### Choosing the biaxial strain in the (0001) plane at which Na3I2Cl (P-3m1) attains a required minimum direct gap

For Na3I2Cl (P-3m1), which biaxial strain in the (0001) plane gives a minimum direct gap of 3.96 eV, within 0.01 eV? We answer this with calculations in Quantum ESPRESSO, using r2SCAN. Before these calculations, the structures were relaxed with PBE. The choice of settings is limited to -1.5, 0, +1.5 and +3 %, and no further values can be calculated.

At 0 %, the starting point, the result is 4.02 eV.

This is above the target. With only one result, the direction is not yet known, so a second run at +3 % is needed. It yields 4.10 eV.

The last two points, joined by a straight line, reach the target at about -2.2 %. The closest available setting, -1.5 %, gives 3.96 eV.

This is within the tolerance of the target, and the search is complete.